Among 11 crystals of space group R3m, a crystal with an effective hole mass of 0.154 mₑ, within 0.010 mₑ, is sought. Candidates are calculated one after another with PBE+D3, using Quantum ESPRESSO. The geometries were not optimized with the present method. They had been relaxed with PBEsol in advance. The table below lists the minimum direct gap of each candidate, as obtained in earlier calculations.

| candidate | minimum direct gap (eV) |
|---|---|
| Al2AsP | 2.23 |
| Al3In4As4P3 | 0.50 |
| Cd5SeS4 | 0.75 |
| Zn3Cd2Se2S3 | 0.85 |
| AlInP2 | 1.60 |
| Zn3Be2Se2S3 | 2.11 |
| GaAlP2 | 1.88 |
| AlBP2 | 1.49 |
| NaAgBrCl | 2.36 |
| SiC | 3.27 |
| Al2GaIn2N5 | 0.76 |

Among crystals of space group R3m, earlier results indicate that a larger minimum direct gap mostly goes with a larger effective hole mass. The search uses this as a guide. The search starts with Zn3Cd2Se2S3, for which the calculation gives 0.355 mₑ. As the value is too high, a candidate with a smaller minimum direct gap is selected, namely Al3In4As4P3, with 0.50 eV. Its result is 0.160 mₑ. This lies within the tolerance, and the crystal is accordingly the one being looked for.